**A screen of crystals that contain lead for a desired formation energy**

This section seeks, among 13 crystals that contain lead, a crystal whose formation energy equals -1.4568 eV/atom to within 0.1000 eV/atom, with each candidate calculated in turn using PBE as implemented in VASP 6.6.1.

As a starting point, the table below collects the mean nearest-neighbour distance of each candidate, as obtained in earlier calculations.

| candidate | structure | mean nearest-neighbour distance (Å) |
|---|---|---|
| Zr2SiPb | Pmn2_1 | 2.76 |
| Mn2GaAg4Pb | R-3m | 2.76 |
| HfSnPb2O6 | Pmm2 | 2.15 |
| PtRhPb4 | I422 | 2.98 |
| ScTaPb2O6 | P4/mmm | 2.16 |
| Ca4Li2PbBi | R-3m | 3.31 |
| CaZrTiPbO6 | F-43m | 2.15 |
| TaFePb2S6 | Fm-3m | 2.57 |
| SiGePbO6 | P2 | 1.72 |
| LaInPb | I4_1md | 3.09 |
| Cr6GaPb | Pm-3 | 2.23 |
| GePb2O6 | C222 | 1.90 |
| BaTi2PbO6 | Amm2 | 2.03 |

Among crystals that contain lead, a larger mean nearest-neighbour distance has mostly gone together with a higher formation energy in earlier results, which provides a guide for the search.

The search begins with Cr6GaPb, whose formation energy comes out as 0.3151 eV/atom. Since this is too high, a crystal with a smaller mean nearest-neighbour distance is taken next: SiGePbO6, with a mean nearest-neighbour distance of 1.72 Å, which gives -1.5899 eV/atom. A straight line through the last two results puts the target at a mean nearest-neighbour distance of about 1.76 Å. Among the remaining candidates, GePb2O6 comes nearest, with 1.90 Å, and it gives -0.8199 eV/atom. Across the three runs carried out, no crystal met the requirement. The guiding rule and the values already obtained indicate that the desired mean nearest-neighbour distance should lie between 1.72 Å and 1.90 Å, and because none of the untried candidates falls inside these bounds, the search was brought to an end. The nearest value was found for SiGePbO6, namely -1.5899 eV/atom.